### Finding the share of Ir replaced by Co at which InFe3Ir4 (Pmmm) reaches a wanted lattice parameter c

At which share of Ir replaced by Co does the lattice parameter c of InFe3Ir4 (Pmmm) reach 8.577 Å, within 0.030 Å? We answer this with PBEsol calculations in the unnamed code. Runs can be performed at 0, 25, 50, 75 and 100 %, but not at any intermediate setting.

The first calculation, at 75 %, yields 8.236 Å. The value is below the target. A second run at 50 % is needed to find the direction, and gives 8.444 Å. The last two runs suggest, on a straight line, a setting of about 34 %. We use 25 % and get 8.509 Å. Going further in the same direction, to 0 %, yields 8.584 Å. This matches the target of 8.577 Å within the tolerance, so the search ends. By interpolation, the setting for exactly 8.577 Å is close to 2.3 %.